For SrS (rock salt), the share of S replaced by Se yielding a density of 3.733 g/cm³ to within 0.050 g/cm³ is sought. PBEsol calculations with Quantum ESPRESSO are used for this purpose. The accessible settings were limited to 0, 25, 50, 75 and 100 %, and no intermediate values were considered.

A value of 4.439 g/cm³ results from the initial calculation at 75 %. Being too high, this value is followed by a second run at 50 %, which is needed to determine the direction of change and gives 4.217 g/cm³. The last step went in the right direction but not far enough, so 25 % is tried next, giving 3.984 g/cm³. The previous step brought the value closer to the target without reaching it. Continuing to 0 % gives 3.739 g/cm³. The tolerance is therefore satisfied, and the search was completed after four runs.

Every run is reported in the table below in the order in which it was made.

```
share replaced (%),density (g/cm³)
75,4.439
50,4.217
25,3.984
0,3.739
```